For Al6Ni2PtRh3 (P4mm), the biaxial strain in the (001) plane is sought at which the density comes to 8.256 g/cm³, with a tolerance of 0.006 g/cm³. Each run is a PET-OMat-S calculation in UPET. Calculations are available only at -2.25, -1.5, -0.75 and 0 %.

The initial run is made at 0 % and gives 8.179 g/cm³. It is known that stretching a crystal usually lowers its density. Given a result that is too low, the search continued with −1.5 %, which gave 8.252 g/cm³. This meets the target 8.256 g/cm³ within the tolerance, and no further run is needed.